The question considered is which of 14 single layers reaches an ionisation energy of 5.754 eV, with a tolerance of 0.200 eV. The ionisation energy is computed candidate by candidate, with HSEsol in VASP. Before the present calculations, each structure was relaxed with PBE+D3(BJ).

For reference, the band gaps of the candidates, taken from earlier calculations, are as follows.

```
candidate  band gap (eV)
Sb2Te2O              1.4
ZrHfSe4              1.0
NiO2                 2.8
GeAsSe               2.8
CaCdBr4              4.5
HfTiS4               1.1
NaBiCl4              3.7
ZrTiN2Cl2            2.1
In2S3                1.8
MgCl2                7.4
AsP                  1.3
Bi3SbTe6             1.3
GaTe                 2.2
InS                  2.8
```

The choice of candidate is guided by earlier results for single layers: where the band gap is larger, the ionisation energy is mostly higher as well.

GeAsSe is taken first. Its ionisation energy comes out as 6.299 eV.

The value is above the target. Next comes a crystal with a smaller band gap: GaTe, at 2.2 eV. Its result is 5.800 eV.

This crystal is the one that was sought, and the search ends here.